At which biaxial strain in the (001) plane does the strain normal to the plane of AlGa2N3 (Cm) reach 1.1 %, within 0.1 %? We answer this with calculations using PBEsol in VASP 6.6.1. For this question, the runs are limited to -1.5, -0.75, +0.75 and +1.5 %. Other settings cannot be computed here.

The calculation at -0.75 % comes first and gives 0.6 %.
The current result is too low. We can use what we know, namely that a crystal that is stretched in a plane usually gets thinner across it, to pick -1.5 % as the next setting. It gives 1.1 %.
This result is within the tolerance, and we are done after two runs.